**The minimum direct gap of AlN (wurtzite) as a function of pressure: search for the target value**

The pressure at which the minimum direct gap of AlN (wurtzite) reaches 5.740 eV within 0.010 eV is sought. It is determined by HSE06+D3(BJ) calculations with VASP 6.6.1. The calculations were based on structures previously relaxed with PBEsol. The settings available for runs are limited to 0, 1.5, 3, 4.5 and 6 GPa.

The calculation at 0 GPa yields 5.541 eV. The opening run at the outermost setting gave too low a value. The search was accordingly continued on the only side left, with 3 GPa, for which 5.675 eV was obtained.

Linear estimation from the last two runs gives about 4.5 GPa. The run is made at 4.5 GPa, the closest available, with the result 5.739 eV. Since the target is reached within the tolerance, the search is complete.